Calculations with r2SCAN (VASP) were used to establish which biaxial strain in the (0001) plane brings the minimum direct gap of Si3N4 (P31c) to 5.22 eV, with a tolerance of 0.02 eV. For every crystal, the structure entering these calculations had first been relaxed with PBE. Runs are restricted to -1, -0.5, 0, +0.5 and +1 %.

A value of 5.12 eV is obtained in the first run, at +1 %.

At the outermost setting the value already fell short of the target, which leaves settings on one side only. Of these, 0 % is run next, with a result of 5.33 eV.

A straight line through the last two runs reaches the target at about +0.52 %. The nearest available setting is +0.5 %, which gives 5.23 eV.

That is close enough to 5.22 eV, and the search concludes after three runs.

For reference, the runs discussed above are summarized below in chronological order.

<table>
<tr><th>strain (%)</th><th>minimum direct gap (eV)</th></tr>
<tr><td>1</td><td>5.12</td></tr>
<tr><td>0</td><td>5.33</td></tr>
<tr><td>0.5</td><td>5.23</td></tr>
</table>